## Selecting a crystal from films that contain yttrium by its ionisation energy

In this section I try to find which of 12 films that contain yttrium has an ionisation energy of 4.446 eV to within 0.100 eV, calculating the ionisation energy of one candidate after another with r2SCAN in GPAW 26.7.0. The band gap of each candidate is already known from earlier calculations and is listed in the table below.

| candidate | crystal structure | film | band gap (eV) |
|---|---|---|---|
| YScInN3(100) | C2/m | 9.8 Å | 1.09 |
| YAlO3(11-20) | R-3c | 5.3 Å | 4.63 |
| YSc2In3N6(100) | C2/m | 13.9 Å | 1.72 |
| YTeCl(11-20) | P6_3mc | 8.5 Å | 2.15 |
| LuYO3(11-20) | P3m1 | 3.6 Å | 3.21 |
| YCrO3(001) | Pnma | 10.4 Å | 1.36 |
| YNbO4(010) | Imm2 | 13.2 Å | 4.23 |
| YAuSn(110) | half-Heusler | 4.7 Å | 0.42 |
| KYS2(11-20) | R-3m | 4.1 Å | 3.55 |
| YOF(100) | P4/nmm | 9.5 Å | 4.19 |
| YAsO4(110) | I4_1/amd | 10.0 Å | 4.33 |
| YSc5N6(010) | Cmmm | 6.8 Å | 0.65 |

Earlier results for films that contain yttrium show that those with a larger band gap mostly also have a higher ionisation energy, and this trend was used to guide the choice of candidates.

1. Starting with YScInN3(100), the ionisation energy comes out as 3.268 eV.
2. As this is too low, a crystal with a larger band gap was needed, so YTeCl(11-20) (band gap of 2.15 eV) came next and gave 5.563 eV.
3. According to a straight line through the last two results, a band gap of about 1.63 eV should meet the target. The closest of the remaining crystals is YSc2In3N6(100), with 1.72 eV, which gives 4.414 eV.

Since this result lies within the tolerance, this crystal is the one being looked for, and the search was complete after three runs.